At which biaxial strain in its plane does the electron affinity of InBiBr6 (single layer) come to 3.89 eV, within 0.02 eV? Calculations with HSE06 in VASP answer the question. A prior relaxation with PBEsol provides the crystal structures for these calculations. A run is possible at 0, +1.2, +2.4 and +4.8 %, and at no setting in between or beyond.

The search begins at +2.4 %, which gives 3.83 eV. Too low, but one run leaves the direction unknown. We therefore run at +4.8 %, which yields 3.93 eV. No setting meets the target. The results at +2.4 % and +4.8 %, two neighbouring settings, bracket 3.89 eV, but neither lies within the tolerance. The closest is +4.8 %, with 3.93 eV, and a straight line between the two results reaches the target at about +3.8 %.